Defect formation energy among fluorine interstitials

We calculate the defect formation energy of 11 fluorine interstitials one after the other with PBE in Quantum ESPRESSO, until a value lies within 0.2 eV of −1.6 eV. Earlier calculations already provide the maximum shift of a host atom for each candidate. These values are:

| candidate | crystal structure | defect | max. shift of a host atom (Å) |
|---|---|---|---|
| KAuF4 | I4/mcm | F interstitial, cell of 25 atoms | 0.6 |
| RbBiF6 | R-3 | F interstitial, +2% biaxial strain in the (0001) plane, cell of 25 atoms | 0.8 |
| SiGe3O8 | P2 | F interstitial, cell of 25 atoms | 0.6 |
| ZnTe | zinc blende | F interstitial, cell of 33 atoms | 0.3 |
| PbTe | rock salt | F interstitial, cell of 33 atoms | 0.3 |
| GeO2 | P4_2/mnm | F interstitial, cell of 25 atoms | 0.8 |
| Li6ZnCl8 | Fm-3m | F interstitial, cell of 31 atoms | 1.2 |
| Si7Ge2Sn | R3m | F interstitial, cell of 31 atoms | 0.1 |
| Na2HgO2 | I4/mmm | F interstitial, cell of 26 atoms | 0.1 |
| BaTiO3 | Amm2 | F interstitial, cell of 31 atoms | 1.4 |
| Zr3HfO8 | I-42m | F interstitial, cell of 25 atoms | 1.1 |

The search draws on a trend seen earlier for fluorine interstitials: a larger maximum shift of a host atom mostly comes with a higher defect formation energy.

Candidate 1, the F interstitial in RbBiF6, yields 0.8 eV. That is too high, so a crystal with a smaller maximum shift of a host atom comes next: the F interstitial in ZnTe, with a maximum shift of a host atom of 0.3 Å. It gives −1.6 eV. This crystal meets the target of −1.6 eV, and the search stops here.